# Which of the crystals that contain silver has the wanted bulk modulus?

We looked for a crystal among 12 crystals that contain silver whose bulk modulus is 43 GPa, with a tolerance of 5 GPa. Each candidate was calculated in turn with PET-OMAD-S in UPET 0.3.1.

From earlier calculations we already know the formation energy for every candidate. These values are shown here:

```
candidate   structure  formation energy (eV/atom)
Sr2AgCBr       P4/mmm                      -0.429
Ag4HgRh2Si        R3m                      -0.003
AgIrSi2        Pmn2_1                      -0.195
InAg6Pb        P4/mmm                       0.024
Zn3Ag3Sn2        Pmm2                       0.014
InAgTeSe           P1                      -0.240
In2AgAsSe2      I-4m2                      -0.303
Li2AgPb         F-43m                      -0.282
Ag2Mo3           C2/m                       0.461
MgAgPdSn        F-43m                      -0.421
Li4AlAgSn2       C2/m                      -0.257
Ag9Pd5           P3m1                       0.004
```

To pick candidates, we used a trend from earlier results for crystals that contain silver. There, a higher formation energy mostly comes with a higher bulk modulus.

1. For Zn3Ag3Sn2, our first candidate, we get a bulk modulus of 74 GPa.
2. The result is too high. AgIrSi2, with a formation energy of -0.195 eV/atom, is a candidate with a lower formation energy, and it gives 168 GPa.
3. Against our rule of thumb, AgIrSi2 ends up further from the target. This shows that the formation energy is not the only thing that counts, so we continued the search. We are above the target and go to a lower formation energy: the calculation for Sr2AgCBr, with a formation energy of -0.429 eV/atom, yields 45 GPa.

That is close enough, so this is the one.